**The minimum direct gap across crystals of space group Amm2: locating a target value**

We search 11 crystals of space group Amm2 for one with a minimum direct gap of 2.934 eV within 0.090 eV, calculating minimum direct gap with PBEsol in VASP for one candidate at a time. From earlier calculations, the candidates have the following volumes per atom:

| candidate | volume per atom (Å³) |
|---|---|
| Mg7ZnTe2Se6 | 27.3 |
| ZrSn2Pb3O9 | 14.0 |
| Al8As5P3 | 22.0 |
| Zn3CdSeS3 | 21.3 |
| ScNbPb2O6 | 13.7 |
| CsLuTi2O6 | 12.5 |
| Li4TaAlO6 | 10.5 |
| LaNbPb2O6 | 17.6 |
| LuHfAlO5 | 12.9 |
| CuAgC4N6 | 14.1 |
| YNbPb2O6 | 15.4 |

The selection is guided by earlier results for crystals of space group Amm2: in these, the minimum direct gap mostly falls as the volume per atom rises.

The search starts with ZrSn2Pb3O9: 2.663 eV. The value falls short of the target. CsLuTi2O6, whose volume per atom is smaller at 12.5 Å³, is calculated next. It gives 2.965 eV. This crystal meets the criterion. The search ends after two runs.